Using PBE in VASP, the c-axis product of resistivity and mean free path of MgB2 (P6/mmm) is calculated at several values of the strain along [0001] under uniaxial stress until it comes to 11.1 ×10⁻¹⁶ Ω m², within 0.1 ×10⁻¹⁶ Ω m². The calculations are limited to -1.6, -0.8, 0, +0.8 and +1.6 %, and no other settings are possible.

We start at 0 % and obtain 10.7 ×10⁻¹⁶ Ω m².
The result lies below the target. To find the direction, a second point is calculated at -1.6 %. It gives 9.9 ×10⁻¹⁶ Ω m².
The linear estimate from the last two runs is about +0.80 %. The nearest setting that can be used is +0.8 %. It gives 11.1 ×10⁻¹⁶ Ω m².
With this, the target 11.1 ×10⁻¹⁶ Ω m² is met within the tolerance. The search is complete.